# Among crystals that contain germanium: a crystal with a specified longitudinal speed of sound

One candidate at a time, the longitudinal speed of sound of 12 crystals that contain germanium is calculated with r2SCAN in VASP 6.6.1 until one comes to 4.43 km/s within 0.20 km/s.

The table gives the known mean atomic mass for every candidate.

```
candidate          structure  mean atomic mass (u)
TiGeO4                 F-43m                    31
Sr2HfGeO6              Fm-3m                    52
CsGeCl3     cubic perovskite                    62
SiGe7                  P-43m                    67
HfSiGeSnO8              Pmmm                    44
GeSn3O8                 Cmmm                    46
Ge3TeSeS                P3m1                    76
CaGe2                 P6_3mc                    62
LaNbSiGeO8             I-4m2                    38
GeS2                   I-42d                    46
Mg4GeSn               P4/mmm                    48
Ni2AgGe              Heusler                    74
```

In crystals that contain germanium, as earlier results show, a lower longitudinal speed of sound mostly accompanies a higher mean atomic mass. The search uses this as a guide.

First comes GeSn3O8. Its longitudinal speed of sound is 7.41 km/s. The last result is too high, so a crystal with a higher mean atomic mass comes next: Ni2AgGe, at 74 u. It gives 4.35 km/s. The result is close enough to the target, and the search among crystals stops here.